The aim is to find which of 11 crystals that contain calcium has a formation energy of −1.70 eV/atom, within 0.07 eV/atom. The formation energy is calculated with PBE in VASP 6.6.1, one candidate at a time.

The table below lists the volume per atom of each candidate, taken from earlier calculations.

| candidate | structure | volume per atom (Å³) |
|---|---|---|
| CaLaAl2O6 | Fm-3m | 10.8 |
| Ca6MgAu | C2/m | 34.8 |
| CaAl2C2 | P2/m | 14.8 |
| SrCaRu2O6 | I-42m | 12.1 |
| CaBe2CS | P3m1 | 13.0 |
| Ca3Mn4Pb4 | I-42m | 24.8 |
| CaMn2Ga3 | Cmcm | 18.2 |
| Ca2GaAuO4 | P4/mmm | 13.7 |
| CaAl2 | I4/mmm | 22.5 |
| CaSn2PbO6 | I-42m | 13.5 |
| Ca3MgSi2 | Pn-3m | 28.7 |

For crystals that contain calcium, earlier results show a general trend: where the volume per atom is larger, the formation energy is mostly higher. This trend guides the choice.

For the first candidate, CaMn2Ga3, the calculated formation energy is −0.20 eV/atom. This is too high, so the next candidate should have a smaller volume per atom: CaLaAl2O6, with 10.8 Å³. It gives −2.98 eV/atom. A linear estimate from the last two results suggests a volume per atom of roughly 14.2 Å³. The closest remaining candidate is Ca2GaAuO4 (13.7 Å³), which yields −1.68 eV/atom. That result is within the tolerance, so this is the crystal that was sought.